This section finds the strain along [001] under uniaxial stress at which NiPtGe2 (P2_1/c) has a mean nearest-neighbour distance of 2.3845 Å, within 0.0008 Å. The runs use PBEsol in the unnamed plane-wave code. Values can be obtained at -3.6, -2.4, -1.2 and 0 %, but not in between.

A first run is made at 0 %. The result is 2.3864 Å. So far the value is too high. It is known that stretching a crystal usually moves its atoms apart. The search therefore moves to −2.4 %, which gives 2.3785 Å. The target lies between the results at −2.4 % and 0 %. So the next run is at −1.2 %, between the two. It gives 2.3823 Å. No setting meets the target of 2.3845 Å. It lies between the results for −1.2 % and 0 %, which are neighbours. Both miss the tolerance. The nearest result is 2.3864 Å, from 0 %. Linear interpolation puts the target at about −0.6 %.